Searching crystals that contain hafnium for a target density

This search looks among 12 crystals that contain hafnium for one whose density equals 6.423 g/cm³, within 0.200 g/cm³. Candidates are calculated one after the other with MACE-MPA-0 in MACE. The following table gives the mean atomic mass of every candidate, which is known in advance.

```
candidate,mean atomic mass (u)
HfNb4N5 (I4/mmm),62.0
ZrHfCo2Ni2Si4 (C222),61.7
ZrHfSi2 (Pmmm),81.5
Mg4HfSiO8 (F-43m),30.8
ZrHf2SiO8 (Pmm2),50.4
BaCaHfTiO6 (I-4),50.0
HfSiGePbO8 (P2),51.2
Hf4Mo2BN (P-3m1),116.3
HfGeSn2O8 (Cmm2),51.4
HfSi3O8 (P2/m),32.6
HfSnSe4 (P-4m2),102.2
HfSe (NiAs type),128.7
```

In earlier results for crystals that contain hafnium, the density mostly rises with the mean atomic mass, so that a higher mean atomic mass goes with a higher density. The candidates are chosen accordingly.

Starting with HfSiGePbO8, the calculated density is 7.793 g/cm³.

The last result exceeds the target, so Mg4HfSiO8 is calculated next, with a lower mean atomic mass of 30.8 u. It gives 4.736 g/cm³.

From the last two points, a straight line predicts a mean atomic mass of roughly 42.1 u. The nearest remaining crystal is BaCaHfTiO6, with 50.0 u. It yields 6.297 g/cm³.

That meets the target of 6.423 g/cm³ within the tolerance, and the search stops after three runs.